# Target lattice parameter c for ZrSiO4 (R-3m): a scan over pressure

This search looks for the pressure that brings the lattice parameter c of ZrSiO4 (R-3m) to 30.67 Å. A deviation of up to 0.01 Å is accepted. All runs use WC in SIESTA. Runs were possible only at the settings 0, 2, 4 and 6 GPa.

At 0 GPa, the calculation yields 30.81 Å.
The value obtained so far is too high. Since pressure usually shortens the lattice parameters, the search moves to 4 GPa. This run gives 30.71 Å.
A straight line through the last two runs reaches the target at about 5.6 GPa. The nearest available setting is 6 GPa. It gives 30.67 Å.
This is close enough to the target value of 30.67 Å. The search therefore ends.